Using the unnamed code and r2SCAN, a series of runs was performed on Al5GaAs3P3 (P3m1) to locate the pressure at which its volume per atom equals 21.18 Å³ within 0.05 Å³. The setting may take the values 0, 1, 2 and 4 GPa and no others.

Starting at 1 GPa, the calculation returns 21.40 Å³. The result up to this point is too high. Given that pressure lowers the volume per atom, the setting 4 GPa is taken next, and it gives 20.71 Å³. The last two runs, joined by a straight line, point to approximately 2.0 GPa. At 2 GPa, the closest available setting, the value is 21.15 Å³. This agrees with the target of 21.18 Å³ within the tolerance, and the search ends after three runs.